# Finding the pressure that gives Al2Au2C3 (R3m) its wanted density

This search asks at which pressure Al2Au2C3 (R3m) reaches a density of 8.804 g/cm³, within 0.010 g/cm³. VASP with PBEsol supplies the values. Only the settings 0, 1.5, 3 and 4.5 GPa are available for a run, and the search stays within them.

Starting at 0 GPa, we find 8.716 g/cm³. So far the value is too low. We know that pressure raises the density. This points to 3 GPa as the next setting, and it yields 8.896 g/cm³. A straight line through the last two runs reaches the target at about 1.5 GPa. The nearest available setting is 1.5 GPa, and it gives 8.807 g/cm³. The search ends here, since the result matches 8.804 g/cm³ within the tolerance.